We look for the pressure that brings the band gap of CsLuC2O6 (C2/c) to 4.572 eV, with a tolerance of 0.004 eV. The calculations use PBEsol as implemented in GPAW. Runs can be carried out at 0, 5, 10 and 20 GPa but not in between or beyond these settings.

The first run, at 0 GPa, gives 4.344 eV. Next came 5 GPa, which gave 4.515 eV. It was chosen because the first run, made at the outermost setting, had produced a value that was too low, leaving only the settings on one side. The step helped, though not enough. Continuing to 10 GPa gives 4.575 eV. This is close enough to the target of 4.572 eV, within the tolerance, and the search ends after three runs. If we interpolate between the runs, the point where the result equals 4.572 eV lies near 9.75 GPa.